**Finding the share of Hf replaced by Nb that gives HfTe2 (CdI2 type) the wanted volume per atom**

Which share of Hf replaced by Nb gives HfTe2 (CdI2 type) a volume per atom of 29.0 Å³, within 0.2 Å³? Calculations with r2SCAN+D3(BJ) in VASP settle this. We can run the calculations only at 0, 33.3, 66.7 and 100 %.

At 66.7 %, the first calculation yields 27.7 Å³. Since the value is too low and one point gives no direction, we add a run at 0 %, which yields 30.7 Å³. A straight line through the last two points meets the target at roughly 38 %. At 33.3 %, the nearest setting, we get 29.1 Å³. That is close enough to the target of 29.0 Å³, and the search ends.